## A search over biaxial strain in the (0001) plane for a target strain normal to the plane of BiSbTeSe2 (R3m)

At which biaxial strain in the (0001) plane does BiSbTeSe2 (R3m) have a strain normal to the plane of −0.68 %, within 0.20 %? We answer this question with LDA calculations in CP2K. For this question, the available settings are -1.5, -0.75, +0.75 and +1.5 %, and we cannot compute any values in between.

At −0.75 %, our first run yields 0.81 %. So far the result is too high. We know that a crystal that is stretched in a plane usually gets thinner across it. This points to +0.75 %, which yields −0.79 %. At +0.75 % we obtain −0.79 %, which matches the target of −0.68 % within the tolerance, after two runs in total. An interpolation between the runs gives about +0.647 % as the setting for exactly −0.68 %.